**The thickness of a film with (010) faces required for a target mean nearest-neighbour distance in Sc3CoC4 (Immm)**

To locate the thickness of a film with (010) faces that brings the mean nearest-neighbour distance of Sc3CoC4 (Immm) to 1.7697 Å (tolerance 0.0020 Å), we carried out a series of PBEsol calculations with GPAW. Calculations are available only at the following settings: 4.3, 6.4, 8.6 and 10.7 Å.

We began at 10.7 Å, which yields 1.8181 Å.

Since the initial calculation was performed at the extreme setting and already exceeded the target, the search could continue in one direction only. The setting 6.4 Å was examined next and yielded 1.8008 Å.

The previous change moved the value toward the target without reaching it. Proceeding further, to 4.3 Å, yields 1.7692 Å.

This agrees with the target of 1.7697 Å within the tolerance, and the search ends after three runs.